The question: which of 11 sheets that contain selenium has an electron affinity of 4.921 eV, within 0.080 eV? The electron affinity is calculated with HSE06 in VASP, for one candidate at a time. The structures were relaxed beforehand with LDA. Earlier calculations give the band gap of each candidate. They are listed below.

| candidate | band gap (eV) |
|---|---|
| BiSbTeSe2 | 1.3 |
| MnSnP2Se4S2 | 1.8 |
| Zr2PtSnSe8 | 0.9 |
| ScInSe3 | 0.7 |
| Hf4SeS7 | 1.8 |
| ZrPtSe4 | 0.6 |
| Sc2TeSe2 | 1.7 |
| Cd2SeS | 1.3 |
| SnSe | 1.5 |
| Pb2SeS | 1.8 |
| Ge4SeS3 | 1.7 |

Earlier results for sheets that contain selenium show a pattern. Those with a larger band gap mostly have a smaller electron affinity. This guides our choice. We begin with ScInSe3. It gives 5.935 eV. That is too high. So we pick a crystal with a larger band gap: BiSbTeSe2, whose band gap is 1.3 eV. It gives 4.542 eV. This is below the target. Next comes Zr2PtSnSe8, whose band gap is smaller: 0.9 eV. It gives 4.928 eV. This is the crystal we were looking for.